Goal: find, among 8 crystals that contain phosphorus, a crystal with a band gap of 5.354 eV, within 0.040 eV. We run M06-HF in VASP on one candidate at a time. All structures had already been relaxed with r2SCAN before these calculations. What we do know up front is the mean atomic mass of every candidate:

| candidate | structure | mean atomic mass (u) |
|---|---|---|
| AlGa2InP4 | P-4m2 | 50.6 |
| Sn2AsP | R3m | 85.8 |
| CuPN2 | I-42d | 30.6 |
| B2PN | Pmc2_1 | 16.7 |
| Ga2PN | Pmc2_1 | 46.1 |
| Al2AsP | R3m | 40.0 |
| Al2PN | Pmc2_1 | 24.7 |
| InP | zinc blende | 72.9 |

Here's a helpful pattern: among crystals that contain phosphorus, the mean atomic mass and the band gap tend to move in opposite directions. A higher mean atomic mass mostly means a smaller band gap.

The first candidate is B2PN, which gives 6.319 eV.

The value being too high, the search turns to CuPN2, which has a higher mean atomic mass (30.6 u). Its calculated value is 10.170 eV.

So CuPN2 took us further from the target, even though mean atomic mass said otherwise. Mean atomic mass is only a rough guide, and the search continues. Since the result is above the target, we pick Sn2AsP with its higher mean atomic mass of 85.8 u. That gives 5.365 eV.

That's within the tolerance of the target, so we have found our crystal.